## Which biaxial strain in the (001) plane gives CsCdF3 (cubic perovskite) the minimum direct gap I want

I wanted the biaxial strain in the (001) plane at which CsCdF3 (cubic perovskite) has a minimum direct gap of 4.43 eV, to within 0.01 eV. To find it, I ran PBEsol in Quantum ESPRESSO 7.5. Runs are possible at -1, 0, +1 and +2 % and at no other settings.

Starting at 0 %, I get 4.37 eV. The value is below the target. To see which direction raises it, I ran +1 % next and got 4.26 eV. The linear estimate from the last two points is about −0.5 %. I ran the closest available setting, −1 %, and got 4.43 eV. This lies within the tolerance, which ends the search after three runs.